This memo covers a search through 12 crystals that contain arsenic for a shear modulus of 27.19 GPa, with a tolerance of 0.70 GPa. I run PET-OMAD-S+D3(BJ) calculations in UPET on one candidate at a time.

From earlier calculations I already have the volume per atom of every candidate. They are listed here.

| candidate | volume per atom (Å³) |
|---|---|
| Ga2In2SbAsP2 (Cm) | 24.6 |
| Al2BSb2As (I-4m2) | 22.4 |
| Al3GaIn2As3P3 (Cm) | 22.5 |
| AlInAsP (Pmm2) | 23.4 |
| AlGa7As5P3 (Cm) | 21.1 |
| Al4SbAs3 (R3m) | 23.6 |
| AlIn3Sb2As2 (Fmm2) | 28.9 |
| Al2B2AsP3 (Amm2) | 15.8 |
| In6Sb2AsP3 (P31m) | 27.8 |
| Al5As2P3 (R3m) | 20.8 |
| Al6SbAsP4 (Cm) | 21.5 |
| AlGaInAs3 (Cm) | 23.7 |

Earlier results for crystals that contain arsenic show that those with a larger volume per atom mostly have a lower shear modulus. This relation guides the choice among the candidates.

The first calculation, for Al2B2AsP3, gives a shear modulus of 56.74 GPa. Above the target, so next comes Ga2In2SbAsP2, whose volume per atom is larger at 24.6 Å³. It gives 27.30 GPa. This crystal meets the criterion, so I stopped after two runs.